The task is to find the pressure for which the band gap of BaCaZrHfO6 (Pmmm) equals 3.48 eV, allowing 0.01 eV. Runs are done with PBE in CP2K. The crystal structures used here come from relaxations done with PBEsol. Calculations are limited to the settings 0, 3, 6 and 9 GPa.

Starting at 6 GPa gives 3.45 eV. That is below the target. With only one point the direction is unclear, so a second run at 9 GPa, giving 3.48 eV. This is close enough to 3.48 eV, so the search ends here, after two runs.